# Screening crystals of space group P6_3/mcm by volume per atom

We now seek, among 11 crystals of space group P6_3/mcm, a crystal with a volume per atom of 17.111 Å³, allowing 0.800 Å³. The volume per atom is obtained with PET-OMat-S in UPET for one candidate after another. What we know in advance is the mean atomic mass of each candidate, shown in the table below.

| candidate | mean atomic mass (u) |
|---|---|
| Nb5N6 | 49.9 |
| La5Pb3Cl | 150.2 |
| Ti5Si3 | 40.4 |
| Ba3N | 106.5 |
| Mn5Ge3 | 61.6 |
| Ta5C3 | 117.6 |
| Ta5P6 | 99.1 |
| Ti2V3Ge3 | 58.3 |
| La5Pb3C | 147.6 |
| Sc5Sn3 | 72.6 |
| Fe5Si3 | 45.4 |

The choice is guided by what earlier results show for crystals of space group P6_3/mcm: a higher mean atomic mass usually comes with a larger volume per atom.

1. The search starts with La5Pb3C. Its volume per atom is 31.308 Å³.
2. This is too high, so the next candidate should have a lower mean atomic mass: Ta5P6, with a mean atomic mass of 99.1 u. It gives 16.764 Å³.

This crystal satisfies the search, which ends here after two runs.